We want the volume per atom of CdCu2GeTe4 (I-4) to be 28.3 Å³, give or take 0.1 Å³. The setting we change is the biaxial strain in the (001) plane. Each run is an r2SCAN calculation in VASP 6.6.1. Pick from -4.5, -3, -1.5 and 0 %. Those are the only settings we can run.

At 0 %, the first run gives 28.8 Å³.
With the value too high, we look to what we know: stretching a crystal usually gives it more volume. This points to -1.5 %, which gives 28.4 Å³.
The search ends here, after two runs, since this result meets the target within the tolerance.